Among 8 crystals of space group P-3m1 that contain nitrogen, we look for one with a quasiparticle mass enhancement of 1.37, to within 0.02. Calculations use PBEsol+DMFT in w2dynamics 1.1.5 on the bands of Quantum ESPRESSO 7.5, one candidate per run. These calculations start from structures that had already been relaxed with r2SCAN. The calculations assume a paramagnet at 600 K. Earlier calculations give the following values of maximum instantaneous d-shell moment for the candidates:

```json
[
  {"candidate": "TaNbN2", "max. instantaneous moment of a d shell (μB)": 1.6},
  {"candidate": "Zr2RuN3", "max. instantaneous moment of a d shell (μB)": 1.3},
  {"candidate": "Mg2CrMoN4", "max. instantaneous moment of a d shell (μB)": 1.9},
  {"candidate": "TiVN2", "max. instantaneous moment of a d shell (μB)": 2.0},
  {"candidate": "Sc2TiN3", "max. instantaneous moment of a d shell (μB)": 1.4},
  {"candidate": "Zr2NbN3", "max. instantaneous moment of a d shell (μB)": 1.6},
  {"candidate": "Ti3NO2", "max. instantaneous moment of a d shell (μB)": 1.6},
  {"candidate": "HfNbAlN3", "max. instantaneous moment of a d shell (μB)": 1.6}
]
```

Earlier results for crystals of space group P-3m1 that contain nitrogen point to a trend. A larger maximum instantaneous d-shell moment mostly comes with a larger quasiparticle mass enhancement, so we pick candidates accordingly.

The first candidate is Sc2TiN3, with a quasiparticle mass enhancement of 1.12. The result is below the target, which points to a crystal with a larger maximum instantaneous d-shell moment. For Zr2NbN3, with a maximum instantaneous d-shell moment of 1.6 μB, the value obtained is 1.05. This step, to Zr2NbN3, went against the expected trend and away from the target. So the maximum instantaneous d-shell moment is only part of the picture, and the search continues. Because the result is too low, Mg2CrMoN4 is calculated next. Its maximum instantaneous d-shell moment of 1.9 μB is larger, and it yields 1.36. After three runs, Mg2CrMoN4 turns out to meet the target, with a value of 1.36.